Finding the share of Sr replaced by Ba that gives Sr3CdFe2O6 (C2/m) a chosen lattice parameter b

This section searches for the share of Sr replaced by Ba that brings the lattice parameter b of Sr3CdFe2O6 (C2/m) to 6.008 Å, to within 0.006 Å, using SevenNet-l3i5 calculations in SevenNet. For this question the available settings are 0, 33.3, 66.7 and 100 %. No other values can be computed.

Starting at 66.7 %, the calculation gives 5.963 Å.
This lies below the target. To see which way the value moves, a second run is made at 33.3 %, which gives 5.933 Å.
The change went the wrong way. A run at 100 %, on the other side, follows and gives 6.010 Å.
This is within the tolerance of the target, so the search ends after three runs.
Interpolated between the runs, the setting that gives exactly 6.008 Å is close to 98.6 %.